Target: a volume per atom of 51.1 Å³ ± 2.0 Å³ for Sr (fcc). Setting varied: share of Sr replaced by Li. Method: PBEsol, run in Quantum ESPRESSO. The accessible settings are limited to 0, 25, 50, 75 and 100 %.

A first run at 75 % yields 30.8 Å³. Too low. With one run the direction is unknown, so a second run is made at 100 %. It gives 20.2 Å³. Drawing a straight line through the last two results puts the target near 27 %. The run at 25 %, the nearest setting, gives 45.1 Å³. The last two runs give a linear estimate of about 7 %. At 0 %, the nearest available setting, the result is 51.8 Å³. The result is close enough to 51.1 Å³, and the search is complete after four runs.

The table lists every run, in order of execution.

```json
[
  {"share replaced (%)": 75, "volume per atom (Å³)": 30.8},
  {"share replaced (%)": 100, "volume per atom (Å³)": 20.2},
  {"share replaced (%)": 25, "volume per atom (Å³)": 45.1},
  {"share replaced (%)": 0, "volume per atom (Å³)": 51.8}
]
```